### Finding the pressure that gives HfO2 (fluorite) a chosen lattice parameter a

For HfO2 (fluorite), we searched for the pressure at which the lattice parameter a equals 5.0242 Å to within 0.0040 Å, using SevenNet-0 as implemented in SevenNet. The setting can take only the values 0, 4, 8 and 12 GPa, and no other values were available for the calculations.

We started at 4 GPa, which gives 5.0473 Å.

Our value is too high. We know that pressure usually shortens the lattice parameters, so the next setting to try is 8 GPa, and it yields 5.0216 Å.

This is within the tolerance of the target, and the search ends here.